We search 15 crystals that contain hafnium for an electronic permittivity of 5.30 within 0.20, computing one candidate at a time with PBEsol in the unnamed plane-wave code. The following table shows, for each candidate, the band gap that earlier calculations report.

| candidate | band gap (eV) |
|---|---|
| HfSi2N4 (Pm) | 2.4 |
| HfGeO4 (P6_3mc) | 4.6 |
| BaCaHf2O6 (Amm2) | 3.7 |
| Hf3GeO8 (Immm) | 2.2 |
| HfSi7C8 (Pm) | 1.7 |
| Lu2Hf2O7 (Fd-3m) | 2.5 |
| Zr3HfO8 (P-42m) | 4.1 |
| BaHfAl2O6 (R32) | 3.2 |
| HfS2 (Pca2_1) | 1.0 |
| SrHfO3 (R-3c) | 4.1 |
| HfTiO4 (Cm) | 3.1 |
| Hf2GeN4 (Pm) | 1.3 |
| HfZn2SnO6 (R3) | 2.4 |
| HfSiSn2O8 (Cmmm) | 2.2 |
| Hf2SiSnO8 (Immm) | 2.0 |

Among crystals that contain hafnium, those with a larger band gap mostly have a lower electronic permittivity in earlier results, and this guides our choice.

First you compute HfGeO4 and get 2.32. Since the value falls short of the target, BaHfAl2O6 comes next, with a smaller band gap of 3.2 eV. It gives 4.74. A straight line through the two latest results reaches the target at a band gap of about 2.9 eV. The best match left is HfTiO4 (3.1 eV), and it yields 4.90. Too low, so you choose HfSi2N4, whose band gap is smaller at 2.4 eV. The calculation gives 5.43. That matches the target of 5.30, and the search ends after four runs.